Search over biaxial strain in the (010) plane for a chosen density of BaSrTi2O6 (Amm2)

Which biaxial strain in the (010) plane brings the density of BaSrTi2O6 (Amm2) to 5.556 g/cm³, give or take 0.007 g/cm³? The answer comes from CHGNet 0.3.0+D3(BJ) calculations in the chgnet package. The data set covers -1, -0.5, 0, +0.5 and +1 % and no intermediate settings.

The search opens with a run at 0 %, which gives 5.504 g/cm³. So far the result is too low, and stretching a crystal usually lowers its density. This points to -0.5 % as the next setting. It gives 5.540 g/cm³.

The last step went the right way but not far enough, so the next run goes further, to -1 %. It gives 5.577 g/cm³. The search ends without a match. Results for the neighbouring settings -1 % and -0.5 % enclose the target of 5.556 g/cm³, yet both fall outside the tolerance. Of the two, -0.5 % comes closest, at 5.540 g/cm³. Linear interpolation places the target at about -0.72 %.